PBEsol calculations in VASP 6.6.1 are used to find the biaxial strain in the (0001) plane at which the mean nearest-neighbour distance of Ga2In3P5 (R3m) equals 2.389 Å to within 0.002 Å. Runs are available at -4.5, -3, -1.5 and 0 % and at no other settings.

The search opens with a run at -1.5 %, which gives 2.415 Å. The value obtained so far is too high. Since stretching a crystal usually moves its atoms apart, the next run uses -3 %, which gives 2.401 Å.

At -4.5 %, the available setting closest to the linear estimate of -4.3 % from the last two runs, the result is 2.389 Å. So -4.5 % is the setting we were looking for. It gives 2.389 Å, close enough to 2.389 Å.